Finding a crystal with a given formation energy among crystals of four elements

In this exercise, we search 13 crystals of four elements for one with a formation energy of -1.0750 eV/atom, to within 0.0500 eV/atom. Each candidate is calculated separately with PBEsol in VASP.

For each candidate, the mean nearest-neighbour distance is known from earlier calculations, as shown in the table.

| candidate | structure | mean nearest-neighbour distance (Å) |
|---|---|---|
| Ta2V3CN4 | Cm | 2.0783 |
| MgCd2Te2S | I-4m2 | 2.6706 |
| Zr2Nb2VN5 | R3m | 2.1784 |
| Ge4SnTe2Se3 | R3m | 2.7809 |
| CaInAsO | P6_3mc | 2.2902 |
| Cr2TlBiO6 | Pmm2 | 1.9547 |
| MnFe3Co4P4 | Pm | 2.1749 |
| MgZnCd2Se4 | Cm | 2.5270 |
| MgZn9Sn2O12 | P31m | 1.9967 |
| LiCo2AuO4 | C2/m | 1.9089 |
| Ni2PtRh2Ru | C2/m | 2.5872 |
| Be2AlGaIr4 | R-3m | 2.4911 |
| FePb2TeSe2 | P3m1 | 2.8520 |

For crystals of four elements, a larger mean nearest-neighbour distance mostly goes with a higher formation energy, according to earlier results. This helps us decide which candidate to try. For MnFe3Co4P4, our first candidate, the calculation gives -0.6726 eV/atom. Too high. Next is LiCo2AuO4, whose mean nearest-neighbour distance is smaller, at 1.9089 Å. Its result is -1.1072 eV/atom. This is within the tolerance, so this crystal is the one we were looking for.